We searched 13 crystals that contain cobalt for a basal-plane product of resistivity and mean free path of 11.5 ×10⁻¹⁶ Ω m² (within 0.3 ×10⁻¹⁶ Ω m²). The basal-plane product of resistivity and mean free path of each candidate was computed in turn with PBEsol in VASP 6.6.1. We start from the volume per atom values of the candidates, which earlier calculations have already provided.

| candidate | structure | volume per atom (Å³) |
|---|---|---|
| CoCuPt2 | R3m | 13.28 |
| CoNi2Cu | R-3m | 10.60 |
| TaCo2Rh | P4/mmm | 12.50 |
| AlCoNi | P3m1 | 11.40 |
| HfCoNiSi2 | I-4m2 | 13.10 |
| TiCoCuPt | P4mm | 12.98 |
| AlCoCu | P3m1 | 11.95 |
| CoRu | WC type | 11.85 |
| Sc2Co | I4/mcm | 17.86 |
| Co3Ir | R-3m | 11.64 |
| TaAlCo2 | P4/mmm | 12.47 |
| CoIr | P-3m1 | 12.50 |
| Co2NiIr | P-6m2 | 11.68 |

Earlier work on crystals that contain cobalt shows that their volume per atom and basal-plane product of resistivity and mean free path mostly rise together: a larger volume per atom tends to mean a larger basal-plane product of resistivity and mean free path. This informs our choice.

1. For CoRu, the first candidate, we obtain 5.0 ×10⁻¹⁶ Ω m².
2. This is too low, so we turn to a crystal with a larger volume per atom: CoCuPt2, whose volume per atom is 13.28 Å³. It gives 5.8 ×10⁻¹⁶ Ω m².
3. Being below the target, this calls for a candidate with a larger volume per atom. Sc2Co, at 17.86 Å³, gives 11.5 ×10⁻¹⁶ Ω m².

That result lies within the tolerance, which makes this crystal the one sought. The search took three runs in total.